Among 13 crystals of space group Im-3, one with a formation energy of −2.16 eV/atom, within 0.09 eV/atom, is sought. Calculations use PBE+U in VASP, one candidate per run.

Known mean atomic mass for all candidates is listed below.

| candidate | mean atomic mass (u) |
|---|---|
| SrNi3Sn4O12 | 46.5 |
| NaMn3Fe4O12 | 30.2 |
| Gd12Mn6Sn | 122.9 |
| CaTi4Co3O12 | 30.0 |
| SrCr4Cu3O12 | 33.9 |
| SrMn3Ir4O12 | 60.7 |
| Mn3Cr4AgO12 | 33.6 |
| EuOs4Bi12 | 201.2 |
| Mn3Cr4PbO12 | 38.6 |
| LaCo4Ni3O12 | 37.1 |
| TmMn4Cu3O12 | 38.6 |
| LiMn3Cr4O12 | 28.6 |
| CaNi3Pt4O12 | 59.4 |

The choice is guided by earlier results for crystals of space group Im-3: where the mean atomic mass is higher, the formation energy is mostly higher as well.

Candidate one, TmMn4Cu3O12, yields −1.84 eV/atom. The value is too high. LiMn3Cr4O12, whose mean atomic mass is lower at 28.6 u, gives −2.10 eV/atom. That meets the target within the tolerance. This crystal is the one sought, and the search ends here.